Among 12 crystals that contain gallium, one is sought whose bulk modulus is 88 GPa within 4 GPa. Calculations with SevenNet-0 in SevenNet are run on one candidate after another. Here is the mean nearest-neighbour distance of each candidate, from earlier calculations.

| candidate | mean nearest-neighbour distance (Å) |
|---|---|
| Mg10GaBi (C2) | 3.1004 |
| Ga5InP6 (R3) | 2.3969 |
| LaYGa2O6 (P-3m1) | 2.0190 |
| YGaIn2O6 (R3) | 2.0891 |
| Al4GaB3As8 (Cm) | 2.2489 |
| ScGaAu2Se4 (P-3m1) | 2.4946 |
| Ga3InSbAs3 (Amm2) | 2.5353 |
| GaFeCo2 (Cmmm) | 2.4646 |
| Al2GaBAs4 (P3m1) | 2.3416 |
| GaInCu2O4 (Imm2) | 1.9151 |
| NbGa10Mo (R-3) | 2.7561 |
| Ga4SbAsP2 (P-42m) | 2.4425 |

Earlier results for crystals that contain gallium show that those with a larger mean nearest-neighbour distance mostly have a lower bulk modulus. We use this to choose the next candidate. For Mg10GaBi, the first candidate, the calculation gives 37 GPa. Since the result is too low, we turn to NbGa10Mo, which has a smaller mean nearest-neighbour distance (2.7561 Å). It gives 86 GPa. That matches 88 GPa within the tolerance, so this is our crystal.